This brief looks among 11 crystals of 5 elements for one with a band gap of 0.36 eV, with a tolerance of 0.08 eV. Runs use optB88-vdW in VASP, one candidate at a time. The crystal structures were relaxed beforehand with PBEsol.

For guidance, here is the mean atomic mass of each candidate, known beforehand.

```
candidate       structure  mean atomic mass (u)
Cd2SnPb5Te6Se2       Fmmm                 143.9
TiNbAl5Cu2Rh5        P4mm                  65.5
MnFeCoNi6Pd3           Pm                  70.1
ZnCoCu4Pb2Se8        Amm2                  89.0
NaSrHfBiO6          F-43m                  59.4
KSrHfBiO6           F-43m                  61.0
Sc4AlGaIn4N10          Pm                  43.8
Cd10Hg2Te10SeS         P1                 121.3
GaAg2BTeSe3            P1                  82.6
Li2AlGaTe2Se2          P1                  65.5
BaAlBO3F2           P-62c                  32.6
```

Guide for the choice: in earlier results for crystals of 5 elements, crystals with a higher mean atomic mass have mostly had a smaller band gap. First, KSrHfBiO6: 1.53 eV. Above the target, so the next candidate should have a higher mean atomic mass. GaAg2BTeSe3, at 82.6 u, gives 0.79 eV. From a straight line through the two latest results, the target lies near a mean atomic mass of 95.2 u. ZnCoCu4Pb2Se8, with 89.0 u, is closest and gives 0.00 eV. Outcome: no match. By my results and the rule guiding the search, the wanted mean atomic mass lies between 82.6 u and 89.0 u. None of the candidates I have not yet tried falls inside those bounds. The closest was ZnCoCu4Pb2Se8, at 0.00 eV.